Films that contain silicon: which one has the wanted minimum direct gap

Among 13 films that contain silicon, one with a minimum direct gap of 0.959 eV is sought, within 0.100 eV. The candidates are calculated one by one with PBEsol in VASP. The table below lists the mean nearest-neighbour distance of each candidate. These values come from earlier calculations.

| candidate | crystal structure | film | mean nearest-neighbour distance (Å) |
|---|---|---|---|
| ZrSiSeO3(110) | – | 9 Å, Se at the surface | 1.82 |
| In2SiSnO7(010) | Cm | 4.4 Å | 1.85 |
| BeSiAs2(110) | I-42d | 11.3 Å | 2.26 |
| MgSiN2(11-20) | R3m | 4.6 Å | 1.76 |
| BaMgSi(100) | P4/nmm | 4.6 Å | 2.83 |
| MgSiP2(010) | Pna2_1 | 4.0 Å | 2.23 |
| Mg2SiSnN4(100) | I-4 | 4.7 Å | 1.90 |
| Mg6SiGe2(001) | Immm | 13.5 Å | 2.72 |
| SiSnC(11-20) | P3m1 | 3.6 Å | 2.01 |
| SiN2(110) | Pa-3 | 6.3 Å | 1.58 |
| CdSiTeC(11-20) | R3m | 5.8 Å | 2.06 |
| ZrSiO4(110) | I4_1/amd | 4.7 Å | 1.73 |
| Si2N2O(110) | Cmc2_1 | 9.4 Å | 1.66 |

Among films that contain silicon, a larger mean nearest-neighbour distance usually goes with a smaller minimum direct gap. The search uses this to pick the next candidate.

1. The first candidate is BaMgSi(100). Its minimum direct gap comes out as 0.490 eV.
2. The result is below the target. The next candidate should have a smaller mean nearest-neighbour distance. That is BeSiAs2(110), at 2.26 Å, which gives 1.018 eV.

This matches the target of 0.959 eV within the tolerance. The search ends with this crystal.